Target for this search: a band gap of 3.803 eV for SrSnO3 (I4/mcm), within 0.060 eV, set by choosing the biaxial strain in the (001) plane. The runs are done with HSE06 in VASP 6.6.1. We can run the calculations at -3, -1.5, 0, +1.5 and +3 %, and at no other settings.

Starting at 0 %, the calculation gives 3.499 eV. The result lies below the target. To find out which way to move, a second run is made at +1.5 %, giving 3.222 eV. From the last two runs, a straight line puts the target at about −1.6 %. Closest to that is −1.5 %, with a result of 3.779 eV. This lies within the tolerance, so the search ends here.

Listed here, in the order they were made, are all the runs covered in this report.

```
strain (%)  band gap (eV)
0                   3.499
1.5                 3.222
−1.5                3.779
```